Using MACE 0.3.16 with MACE-MPA-0, we search for the biaxial strain in the (010) plane that gives Si3SnO8 (Immm) an in-plane stress of 7.70 GPa, accepting any result within 2.00 GPa of this value. Runs are available at -3, -1.5, +1.5 and +3 % and at no other setting.

The search opens with a run at -1.5 %, which gives -9.97 GPa. As the current result is too low and more stretching needs more tensile stress, the search continues on the side this indicates, with +1.5 %. That run gives 8.60 GPa. The target of 7.70 GPa is thus met within the tolerance, which concludes the search. If the runs are interpolated, the setting at which the value is exactly 7.70 GPa comes to about +1.35 %.